This section searches 12 crystals of space group Cm for a density of 5.399 g/cm³, with a tolerance of 0.100 g/cm³. Each candidate is calculated in turn with r2SCAN using VASP. For all candidates, the mean atomic mass is already available, as listed below.

```
candidate     mean atomic mass (u)
AlIn6As5P2                      82
Ga2SbAs                         84
Ga6AsP5                         54
Zn7Hg2Te6S3                     96
Mg6Te4SeS                       64
Si4Ge3Pb2C3                     65
Hf2TiGeO8                       50
InB5N6                          21
Al5GaAs2P4                      40
Mg3Zn2Cd4Se9                    76
Ti3N2O3                         27
TaNb5As3P3                      80
```

The choice of candidates is guided by earlier results for crystals of space group Cm, in which a higher mean atomic mass mostly coincides with a higher density.

1. Starting with Mg3Zn2Cd4Se9, the density is found to be 4.748 g/cm³.
2. Too low a value calls for a higher mean atomic mass, so Ga2SbAs (84 u) follows. It gives 5.421 g/cm³.

This crystal matches the target 5.399 g/cm³, so the search stops here after two runs.